Target: a band gap of 4.051 eV ± 0.003 eV for NaLiNb2O6 (R3). Runs with PBE in Quantum ESPRESSO vary the biaxial strain in the (0001) plane until the target is met. Runs are possible only at -1.6, -0.8, 0, +0.8 and +1.6 %.

Starting at 0 %, the calculation returns 4.026 eV. The value lies below the target, and a single point gives no direction. We therefore try −1.6 % and get 4.058 eV. Since the results at −1.6 % and 0 % bracket the target, we try −0.8 % in between and get 4.050 eV. That is within the tolerance. The search ends after three runs. Interpolation between the runs gives about −0.900 % for exactly 4.051 eV.